### Finding the thickness of a film with (110) faces at which KH (rock salt) reaches a target minimum direct gap

At which thickness of a film with (110) faces does the minimum direct gap of KH (rock salt) come to 3.869 eV, within 0.010 eV? This was determined from HSE06 calculations in VASP 6.6.1. For the geometries, we relied on an earlier relaxation with PBEsol. Within this study, runs can be made at 4, 7.9, 11.9 and 15.9 Å and at no other setting.

We started at 11.9 Å, which gives 3.825 eV. The value falls short of the target, and with a single run the direction is unknown. At 7.9 Å, a second calculation gives 3.700 eV.

Because the previous step led away from the target, we tried 15.9 Å instead, which yields 3.864 eV. The result agrees with the target of 3.869 eV within the tolerance, so the search stopped here.